**Finding the biaxial strain in the (0001) plane that gives Cs6Cl4O (R-3c) the band gap we want**

This example shows how to search for the biaxial strain in the (0001) plane that brings the band gap of Cs6Cl4O (R-3c) to 2.100 eV, within 0.007 eV. Each run is a PBE calculation in VASP. You cannot pick any setting you like, though. A run can be carried out at -2, -1, 0, +1 and +2 % only.

A first run at 0 % returns 2.028 eV.

We are below the target, and we cannot tell from one result which way to go. A run at +1 % gives 1.991 eV.

Fitting a straight line to the last two runs puts the target at about -1.9 %. Running at the nearest available setting, -2 %, we obtain 2.104 eV.

This is within the tolerance, so the search ends here.